## Memo: which of the crystals of two elements meets the wanted density

This memo covers a search through 9 crystals of two elements for a density of 8.69 g/cm³, with a tolerance of 0.20 g/cm³. I run PBE calculations in VASP on one candidate at a time. The table below gives the known mean atomic mass of each candidate.

| candidate | structure | mean atomic mass (u) |
|---|---|---|
| TaP | P-62m | 106 |
| LaH3 | Fm-3m | 35 |
| MnCo7 | Cmm2 | 58 |
| AlIn | R-3m | 71 |
| MoO3 | P4/nmm | 36 |
| MoH2 | fluorite | 33 |
| MgF2 | rutile | 21 |
| Ag2Hg | P6/mmm | 139 |
| SnO2 | Cc | 50 |

My choice follows a trend from earlier results for crystals of two elements: a higher mean atomic mass mostly means a higher density. First run: Ag2Hg, giving 11.71 g/cm³. Since the result is above the target, I picked a crystal with a lower mean atomic mass: TaP, at 106 u. It gives 9.75 g/cm³. That is too high, so the next candidate should have a lower mean atomic mass. I chose MnCo7, whose mean atomic mass is 58 u. It gives 8.78 g/cm³. This is the crystal I was looking for, so the search ends here.